Crystals of space group P3m1: search for a crystal with the required effective hole mass

Which of 12 crystals of space group P3m1 has an effective hole mass of 0.44 mₑ, within 0.03 mₑ? Candidates were calculated one at a time using LDA in GPAW. Before these calculations, all structures were relaxed with PBE.

Previously calculated band gaps of the candidates are listed below.

| candidate | band gap (eV) |
|---|---|
| Mg3HgS4 | 1.0 |
| AlGa2N3 | 2.3 |
| Si5Ge | 0.5 |
| YGa5N6 | 1.6 |
| YAl5N6 | 2.5 |
| HfSi4C5 | 1.0 |
| AlGa2As2P | 0.6 |
| ZnPbTeSe | 0.6 |
| ScAlGa2N4 | 2.4 |
| GaAlN2 | 2.8 |
| B2PN | 0.3 |
| Ga2InB3N6 | 0.7 |

The choice was guided by earlier results for crystals of space group P3m1, among which a larger band gap mostly went with a larger effective hole mass.

1. Run one was done for YAl5N6 and gave 0.92 mₑ.
2. The value was above the target. Mg3HgS4 followed, with a smaller band gap of 1.0 eV, and yielded 0.42 mₑ.

This crystal matched the requirement, and the search ended after two runs.